### Searching crystals that contain aluminium for a wanted transverse speed of sound

We search 12 crystals that contain aluminium for a transverse speed of sound of 2.917 km/s, allowing 0.050 km/s either way. One candidate at a time, the transverse speed of sound is calculated with MACE-MPA-0 in MACE. The following table gives the known mean atomic mass for every candidate.

| candidate | mean atomic mass (u) |
|---|---|
| Al4Ni3Pt (Cmmm) | 59.9 |
| La2ScAlO6 (R-3) | 44.6 |
| TiCrAlC (P3m1) | 34.7 |
| TiAl3 (Pmm2) | 32.2 |
| Zr3Ta3Al2C4 (P3m1) | 76.5 |
| YSc2Al2P5 (R3m) | 38.8 |
| AlCd2CuSe4 (I-4) | 78.9 |
| Sc2AlBiO6 (R32) | 42.2 |
| AlNiCu (Imma) | 49.7 |
| La2AlRuO6 (Fm-3m) | 50.2 |
| MgSc2Al2CdO8 (Pm) | 29.2 |
| Al2GaB3P6 (P3m1) | 28.5 |

When choosing among crystals that contain aluminium, it helps that a higher mean atomic mass has mostly gone with a lower transverse speed of sound in earlier results for such crystals. We let this guide the search. First up is Al2GaB3P6. Its transverse speed of sound is 3.739 km/s. We are too high, which points to a crystal with a higher mean atomic mass. With 44.6 u, La2ScAlO6 fits, and it gives 3.391 km/s. The value lies above the target, so we turn to La2AlRuO6, whose mean atomic mass of 50.2 u is higher. It comes out at 2.933 km/s. This is the crystal we were looking for.